To determine at which share of Ga replaced by Sc the volume per atom of GaInCu2O4 (P-3m1) comes to 12.89 Å³ (within 0.04 Å³), we performed a series of PBEsol calculations with VASP 6.6.1. Runs can be carried out only at 0, 33.3, 66.7 and 100 %, with no intermediate settings.

Starting at 33.3 %, we obtain 12.59 Å³. With the value below the target and only one point available, we added a run at 66.7 %, which yields 12.87 Å³. The result lies close enough to 12.89 Å³ to fall within the tolerance, and no further runs are needed.